We want the biaxial strain in the (10-10) plane at which the volume per atom of AlGa2InO6 (P-3m1) reaches 10.87 Å³, within 0.01 Å³. PBE calculations in Quantum ESPRESSO 7.5 answer this. We can run the calculation only at -1.5, -0.75, 0, +0.75 and +1.5 %.

The first run, at +1.5 %, gives 11.18 Å³.

Here stretching a crystal usually gives it more volume. Our result is too high, so +0.75 % is the sensible next step. It yields 11.10 Å³.

The linear estimate from the last two runs is about -1.41 %. The nearest setting we can use is -1.5 %. The result is 10.88 Å³.

The result is within the tolerance, so no further run is needed.